Tuning the lattice parameter a of Hf2Ti2AlN3 (P-3m1) through the pressure

The goal is to find the pressure at which the lattice parameter a of Hf2Ti2AlN3 (P-3m1) comes to 3.0921 Å, give or take 0.0040 Å. The tool for this is PET-OMat-S, run in UPET 0.3.1. The calculations could be run only at 0, 4, 8 and 16 GPa.

At 0 GPa, the first calculation yields 3.1139 Å.

So far the value is too high. Physics tells us that pressure usually shortens the lattice parameters. That points the search toward 8 GPa. The run there gives 3.0739 Å.

The last two runs define a straight line. It hits the target at roughly 4.4 GPa. At 4 GPa, the nearest setting, the value is 3.0932 Å.

That counts as a match for 3.0921 Å. The search stops after three runs.